Selection among crystals that contain nitrogen by density

Which of 12 crystals that contain nitrogen has a density of 10.0 g/cm³, within 0.3 g/cm³? Candidates were calculated one after another with LDA in VASP. The mean atomic mass of each candidate is already known and listed below.

```
candidate,mean atomic mass (u)
Hf2Ti4CN (P-3m1),72
Hf2Nb3N5 (P-6m2),71
ScAlN2 (P4/mmm),25
YAlN2 (P-6m2),36
RbScCuN2 (P-4m2),44
Hf5CN4 (R-3m),96
ZnSiN2 (Pna2_1),30
ZrTaNb2N4 (P3m1),64
ScAl5N6 (R3),22
Fe3RhN (Pm-3m),57
TiNbN2 (P3m1),42
TaV2N3 (P-6m2),54
```

For crystals that contain nitrogen, earlier results indicate that the density is mostly higher where the mean atomic mass is higher. This served as a guide in the search.

We began with ZnSiN2, whose density comes out as 5.0 g/cm³. Next, ZrTaNb2N4 was chosen for its higher mean atomic mass of 64 u, since the previous value was too low. It yields 10.1 g/cm³. Accordingly, this is the crystal being sought, found after two runs.